At what pressure does the volume per atom of ZrHf5N6 (P-6m2) come to 11.331 Å³, within 0.030 Å³? This is answered by calculations with PBEsol, carried out in GPAW. The data set contains runs for 0, 4, 8 and 16 GPa, and for no other settings.

Starting at 0 GPa, the calculation gives 11.505 Å³.

Because pressure lowers the volume per atom, a value that is too high tells us which side to search next. The next setting is 4 GPa, with a result of 11.348 Å³.

That meets the target: at 4 GPa, the result is 11.348 Å³. The search took two runs.